At what pressure does NaIO4 (I4_1/a) attain a minimum direct gap of 1.745 eV, to within 0.008 eV? Calculations with PBE in VASP are used to answer this. Within this study, a crystal can be evaluated at 0, 3, 6 and 12 GPa only.

The first run, at 0 GPa, gives 1.913 eV. The initial calculation was made at an extreme setting and produced a value above the target. This leaves only settings on one side, and the search proceeds to 6 GPa, for which the result is 1.796 eV. The direction of the last step was correct, but its size was insufficient. At 12 GPa, further along, the result is 1.745 eV. This value satisfies the tolerance, and the search therefore ends.